We look for a minimum direct gap of 1.37 eV, within 0.10 eV, among 15 crystals that contain germanium. One crystal is calculated at a time. The method is r2SCAN, and the program is VASP 6.6.1.

The following values of the mean nearest-neighbour distance were calculated earlier. There is one per candidate.

| candidate | mean nearest-neighbour distance (Å) |
|---|---|
| BeGeAs2 (I-42d) | 2.3027 |
| Mg2CdGeO4 (Cm) | 2.0367 |
| MgGeSb2 (Pna2_1) | 2.6837 |
| ZnCu2GeSe2S2 (Pmn2_1) | 2.3021 |
| Cs3CuGe4 (Pmmn) | 2.9207 |
| Si5Ge3 (P3m1) | 2.3771 |
| Al2GeSe (I-42d) | 2.4574 |
| Sr2HfGeO6 (Fm-3m) | 2.0913 |
| Ge7Te3Se3S (Cm) | 2.5883 |
| Sr2TiGeO6 (Fm-3m) | 2.0714 |
| Ti2GePbO6 (P4mm) | 1.9432 |
| Ge2SiN4 (I-42d) | 1.7703 |
| Mg3SiGe2N6 (C2/m) | 2.0131 |
| GeSnTeSe (P4mm) | 2.7876 |
| Si5GeN8 (R-3m) | 1.8135 |

Earlier results for crystals that contain germanium show a trend. Those with a larger mean nearest-neighbour distance mostly have a smaller minimum direct gap. This trend guides the choice of candidates. The search starts with MgGeSb2. The result is 0.74 eV. This lies below the target. Next is Ge7Te3Se3S, whose mean nearest-neighbour distance is smaller, at 2.5883 Å. Its result is 0.55 eV. The result for Ge7Te3Se3S moved away from the target, against the rule of thumb. So the mean nearest-neighbour distance is not all that counts. The search goes on. We are below the target. Next is Si5Ge3, with a smaller mean nearest-neighbour distance of 2.3771 Å. Its result is 0.90 eV. By a straight line through the last two results, the target lies near a mean nearest-neighbour distance of 2.0935 Å. The next candidate is Sr2HfGeO6, with 2.0913 Å. It gives 5.38 eV. A straight line through the last two results puts the target at a mean nearest-neighbour distance of about 2.3471 Å. Of the crystals left, BeGeAs2 comes nearest, with 2.3027 Å. It gives 1.38 eV. This crystal reaches 1.37 eV within the tolerance. The search stops here.